The search covers 13 crystals that contain lead and looks for a shear modulus of 35.74 GPa, allowing 2.00 GPa. Candidates are calculated singly with MACE-MPA-0, using MACE.

As a starting point, the workflow draws on earlier calculations of the formation energy, listed here for every candidate.

```
candidate,structure,formation energy (eV/atom)
Pb4SeS3,Pm-3m,-0.5454
MgSn2PbO6,R3,-1.8573
Mg3Pb2As2O2,I4/mmm,-1.0010
Li4MgPbO4,C2/m,-1.7923
Zn3PbTe4,Pm-3m,-0.1568
Zr10AlSnPb6,P-31m,-0.3475
Si2PbN4,I-42d,-0.3242
Ba2TiPbO6,P4mm,-2.5257
SrMnPb2,I4/mmm,-0.0231
Si4Ge4SnPb3,Cm,0.2209
Li2PbAsN,P4/mmm,-0.1019
Ge2SnPb,P-4m2,0.1410
ZnPbAsP,P3m1,0.0282
```

The choice is guided by earlier results for crystals that contain lead, where the shear modulus is mostly lower when the formation energy is higher. For Zn3PbTe4, the first crystal calculated, the shear modulus is 19.74 GPa. With the last result too low, Mg3Pb2As2O2 is chosen next for its lower formation energy of −1.0010 eV/atom. Its calculation gives 31.06 GPa. The result falls short of the target, so the search moves to Li4MgPbO4, whose formation energy of −1.7923 eV/atom is lower. It gives 36.98 GPa. With this value the crystal meets the requirement, and no further candidates need to be calculated.